We want the uniaxial strain along z at which Na3Sb (P6_3/mmc) has a band gap of 0.49 eV, to within 0.01 eV, and we find it with PBEsol calculations in the unnamed plane-wave code. Only -3, -1.5, -0.75 and 0 % are available as settings for the runs.

To begin with, a run at 0 % gives 0.43 eV.

The opening run sat at one end of the range of settings, and its value was too low. With only one direction left to explore, we move to -1.5 %, which produces 0.49 eV. That is close enough, and the search ends.